The aim is the thickness of a film with (110) faces at which SrCl2 (fluorite) has a minimum direct gap of 5.309 eV (tolerance 0.008 eV). Runs were done with SCAN in VASP. The structures had been relaxed with r2SCAN beforehand. The setting can only take the values 7.3, 12.2, 17.1 and 22 Å.

I began at 22 Å and got 5.326 eV.
Result of the first run is too high, and it was taken at the outermost setting. The search therefore continues on the only side left, with 12.2 Å, giving 5.261 eV.
Between 12.2 Å and 22 Å the value crosses the target, so 17.1 Å comes next. It gives 5.306 eV.
That is close enough to 5.309 eV to be within the tolerance, so no further runs are needed.